This search covered 14 crystals that contain copper and sought a density of 6.6 g/cm³, within 0.4 g/cm³. Each candidate was calculated individually with PBE using VASP.

For all candidates, the mean atomic mass was available beforehand and is listed below.

<table>
<tr><th>candidate</th><th>mean atomic mass (u)</th></tr>
<tr><td>Li4FeCuO4 (P2/m)</td><td>21.11</td></tr>
<tr><td>Ni2CuIr (P4/mmm)</td><td>93.29</td></tr>
<tr><td>InCuAu2Sn (P3m1)</td><td>138.20</td></tr>
<tr><td>CuBiF4 (R-3m)</td><td>58.09</td></tr>
<tr><td>NiCuSb2 (P-3m1)</td><td>91.44</td></tr>
<tr><td>AlCu (P4/mmm)</td><td>45.26</td></tr>
<tr><td>Al5Cu (P-3m1)</td><td>33.08</td></tr>
<tr><td>Ni2CuIr (Pmmm)</td><td>93.29</td></tr>
<tr><td>MnCu2SnS4 (I-42m)</td><td>53.62</td></tr>
<tr><td>AlCu2Ag (F-43m)</td><td>65.49</td></tr>
<tr><td>Cu2BiCl (R3m)</td><td>92.88</td></tr>
<tr><td>CoNi2Cu4Ir (Pm)</td><td>77.84</td></tr>
<tr><td>NiCu3 (Cu3Au type)</td><td>62.33</td></tr>
<tr><td>Ti3NiCu2S8 (R-3m)</td><td>41.85</td></tr>
</table>

Among crystals that contain copper, a higher mean atomic mass had mostly gone with a higher density in earlier results, and this was used to select the next candidate.

First, 3.9 g/cm³ was obtained for Ti3NiCu2S8. The result fell short of the target, so a candidate with a higher mean atomic mass was calculated next. For AlCu2Ag, with 65.49 u, the result was 7.7 g/cm³. A linear estimate from the last two results indicated a mean atomic mass of about 58.65 u. The nearest remaining candidate, CuBiF4 (58.09 u), yielded 6.5 g/cm³. The result met the target of 6.6 g/cm³ within the tolerance, and this crystal was taken as the one sought.